**Finding the share of Mn replaced by Li that gives MnBr2 (sheet) the wanted maximum gap near the Fermi level**

So here's the problem: for MnBr2 (sheet), what share of Mn replaced by Li gives a maximum gap near the Fermi level of 1.526 eV, to within 0.010 eV? We'll work it out with PBE calculations in the unnamed code. The set of possible runs is limited to 0, 8.33, 14.29 and 25 %.

We start at 0 % and get 1.592 eV.

So the opening run was at the edge of the range, and it gave too high a value. There is no room to go further out, which means every remaining candidate is on one side. We take 14.29 % next and get 1.487 eV.

If we draw a straight line through the last two runs, it reaches the target at about 9.0 %. The nearest setting we can use is 8.33 %, and that gives 1.524 eV.

Since this is within the tolerance of the target value, there is no need for another run.